For CdAs2 (I4_122), the biaxial strain in the (001) plane that gives a mean nearest-neighbour distance of 2.543 Å, within 0.001 Å, is sought here with PBEsol in VASP. The accessible settings are limited to 0, +1, +2 and +3 %, and no intermediate values can be run.

A first run at 0 % yields 2.533 Å. Because stretching a crystal usually moves its atoms apart, a value that is too low indicates which side to search next. The choice is +2 %, giving 2.539 Å.

A straight line through the last two runs reaches the target at about +3.3 %. The nearest available setting is +3 %, which gives 2.543 Å. This meets the target of 2.543 Å within the tolerance, and no further runs are needed after three runs.